## Pressure and the density of Ge2Se6C (C222)

The aim was to find the pressure at which the density of Ge2Se6C (C222) reached 4.222 g/cm³, within 0.020 g/cm³. Each run was a PBE calculation in the unnamed code. The settings open to the runs were limited to 0, 1.5, 3 and 4.5 GPa.

The starting point was 0 GPa, where the value came out as 3.754 g/cm³. The value so far was too low. Since pressure raises the density, the next run used 3 GPa, which gave 4.086 g/cm³. A straight line through the last two runs reached the target at about 4.2 GPa. The nearest available setting was 4.5 GPa, which gave 4.224 g/cm³. The result matched the target of 4.222 g/cm³ within the tolerance, and no further runs were made.